### A search of crystals of three elements for a chosen minimum direct gap

The question is which of 12 crystals of three elements has a minimum direct gap of 1.185 eV, within 0.100 eV. The minimum direct gap is calculated with PBEsol in Quantum ESPRESSO, one candidate at a time.

The following table gives, for each candidate, the formation energy obtained in earlier calculations.

| candidate | structure | formation energy (eV/atom) |
|---|---|---|
| HfSnO4 | Cmmm | −2.6367 |
| La3ScO6 | P3m1 | −3.4200 |
| MgZnO2 | I4_1/amd | −2.0813 |
| In8AsP7 | Fmm2 | −0.1999 |
| Mg3Zn2Se5 | Immm | −0.9026 |
| GaB2As3 | Cmc2_1 | −0.0294 |
| Y2Ge2Te5 | P-3m1 | −0.7688 |
| Sr2TeSe | R-3m | −1.9005 |
| GeSnO4 | C2 | −1.4887 |
| KYO2 | R-3m | −2.8381 |
| Si3Ge3N8 | Cc | −0.7064 |
| SrMgSe2 | R-3m | −1.6225 |

Among crystals of three elements, a higher formation energy has generally gone together with a smaller minimum direct gap in earlier results, which helps to decide which candidate to try.

The first candidate is Si3Ge3N8, with a calculated minimum direct gap of 3.389 eV. That is too high, so a crystal with a higher formation energy is chosen next: GaB2As3, whose formation energy is −0.0294 eV/atom. It gives 1.227 eV. The result lies within the allowed deviation from the target, and this crystal ends the search.